### Matching a target maximum zone-centre phonon frequency without LO shift within a set of crystals that contain titanium

The question here is which of 11 crystals that contain titanium has a maximum zone-centre phonon frequency without LO shift of 734.4 cm⁻¹, within 20.0 cm⁻¹, where the maximum zone-centre phonon frequency without LO shift is calculated with PET-OMat-S in UPET 0.3.1 one candidate at a time.

From previous calculations we already know the volume per atom of each candidate. These values are listed here.

```
candidate   structure  volume per atom (Å³)
Ti3SiGe4        P-43m                 24.52
HfTi2MoC4        P2/m                 10.75
Hf3Ti2WN6          Pm                 10.78
HfTiTa2Si4       Pmmm                 16.02
MgTiPt2        P4/mmm                 15.85
Ti2Co2SiGe      P-6m2                 13.77
Ca2TiNiO6      P4/mmm                 11.13
TiNbAl6          Cmmm                 15.95
TiTa2MoO8        Imm2                 11.96
TiRuBi2O6         R-3                 12.35
Hf2TiWO8         Cmm2                 12.13
```

Since earlier results for crystals that contain titanium show that those with a larger volume per atom mostly have a lower maximum zone-centre phonon frequency without LO shift, we let the volume per atom guide which candidate comes next.

For Hf3Ti2WN6, the first candidate, the calculation yields 599.8 cm⁻¹. Because the result is too low, we choose HfTi2MoC4 next, whose volume per atom of 10.75 Å³ is smaller. Its value is 727.0 cm⁻¹. This crystal therefore fulfils the search, which ends after two runs.